For YTaO4 (P-4m2), the pressure is varied until the volume per atom comes within 0.030 Å³ of 10.857 Å³. All runs use PBEsol in Quantum ESPRESSO. The choice of setting is limited to 0, 3, 6 and 12 GPa.

The first calculation is done at 0 GPa. It gives 11.186 Å³. So far the result is too high. Since pressure lowers the volume per atom, the search moves to 6 GPa. The value there is 10.857 Å³. The result meets the target within the tolerance. No further runs are needed.